This search aims to find which of 13 crystals that contain tin reaches an estimated Vickers hardness of 21.8 GPa, to within 0.7 GPa. The calculations use PBE in GPAW 26.7.0, one crystal after another.

What earlier calculations tell us about the bulk modulus of the candidates is summarised in this table.

| candidate | bulk modulus (GPa) |
|---|---|
| Si2Ge3Sn (P3m1) | 61.6 |
| GeSn (P3m1) | 44.8 |
| Si3Sn (P-4m2) | 70.3 |
| SnC (wurtzite) | 124.9 |
| Si2Sn (Imm2) | 65.2 |
| Ge3Sn (P-4m2) | 51.9 |
| Si2SnC3 (Imm2) | 181.4 |
| Si6GeSn (R3m) | 75.4 |
| Si5Sn (I-4m2) | 75.9 |
| Si4SnC5 (P3m1) | 188.4 |
| GeSn7 (P-43m) | 38.5 |
| Si2Ge3Sn (I-4m2) | 63.4 |
| Si3Ge2Sn (Imm2) | 67.6 |

Earlier results for crystals that contain tin offer a useful guide: among them, a higher bulk modulus mostly goes with a higher estimated Vickers hardness. That pattern shapes the choice of which candidate to try.

To start with, GeSn7 is calculated and gives 3.3 GPa. The value lies below the target. A higher bulk modulus is needed, and Si2SnC3, with 181.4 GPa, gives 21.4 GPa. That falls inside the tolerance, so this is the crystal the search set out to find.